Volume per atom of B2O3 (R-3c) as a function of biaxial strain in the (0001) plane

For B2O3 (R-3c), the question is which biaxial strain in the (0001) plane gives a volume per atom of 9.80 Å³ within 0.03 Å³. Each run is an r2SCAN+rVV10 calculation in VASP. Calculations are available only at 0, +1, +2 and +3 %.

A first calculation at 0 % yields 9.60 Å³. The current result is too low, and stretching a crystal usually gives it more volume. The search therefore moves to +1 %. This gives 9.81 Å³. This is within the tolerance of the target, and the search ends after two runs. By interpolation between runs, 9.80 Å³ corresponds to roughly +0.95 %.